Target: density of FeW (Cmmm) equal to 15.32 g/cm³, tolerance 0.04 g/cm³. Variable: pressure. Method: r2SCAN. Program: VASP. Runs are available only at the following settings: 0, 5, 10 and 15 GPa.

Starting at 0 GPa, the result is 14.49 g/cm³. As pressure raises the density, a value that is too low indicates on which side to continue. The next run uses 5 GPa and yields 14.78 g/cm³. The last two results, joined by a straight line, put the target near 14.3 GPa. The run is made at 15 GPa, the closest available setting, and gives 15.31 g/cm³. The result agrees with the target of 15.32 g/cm³ within the tolerance. The search is complete after three runs.